## Tuning the electron affinity of BN (single layer) by share of B replaced by Al

The aim was to find the share of B replaced by Al that brings the electron affinity of BN (single layer) to 1.577 eV, within 0.060 eV. I calculated it with PBEsol in GPAW 26.7.0. Calculations are possible at 0, 33.3, 66.7 and 100 % only, and at no other setting.

My first run was at 100 %, and the result is 2.456 eV. The first run was at an extreme setting and gave a value that was too high. Only settings on one side of it remain, so I continued with 66.7 %, which gives 2.104 eV. Since the step went the right way but stopped short, I continued to 33.3 %, which gives 1.610 eV. I accepted this value, since it lies within the tolerance, and made no further runs.